## Screening of crystals of space group P2_1/m for a target volume per atom

To identify a crystal with a volume per atom of 12.45 Å³ (tolerance 0.20 Å³) among 13 crystals of space group P2_1/m, MACE-MPA-0 calculations were run in MACE 0.3.16 for one candidate at a time.

Known values of the mean atomic mass for all candidates were as follows.

| candidate | mean atomic mass (u) |
|---|---|
| Zr2NiP | 68 |
| Ni2Pt | 104 |
| Si2CN4 | 18 |
| BaZrAl2O6 | 38 |
| Na3MnPCO7 | 21 |
| AlCu | 45 |
| Na2ScPCO7 | 20 |
| TiTaNb2Re4 | 145 |
| ZrGeO4 | 38 |
| NbW | 138 |
| AuSn | 158 |
| Ca2FeSbO6 | 35 |
| CaMgH4 | 11 |

The choice was guided by earlier results for crystals of space group P2_1/m, in which a higher mean atomic mass mostly went with a larger volume per atom.

A first calculation for Ni2Pt yielded a volume per atom of 12.72 Å³.

As the last result was too high, the search moved to a lower mean atomic mass and took Zr2NiP (68 u), giving 16.62 Å³.

The result of Zr2NiP did not follow the expected trend and moved away from the target. This indicated that the mean atomic mass did not account for everything, and the search proceeded. As the last result was too high, the search moved to a lower mean atomic mass and took CaMgH4 (11 u), giving 10.82 Å³.

According to a linear estimate, the target corresponded to a mean atomic mass of about 27 u. The next candidate was Na3MnPCO7 (21 u), which gave 12.56 Å³.

This value agreed with the target of 12.45 Å³ within the tolerance, and the crystal was taken as the one sought.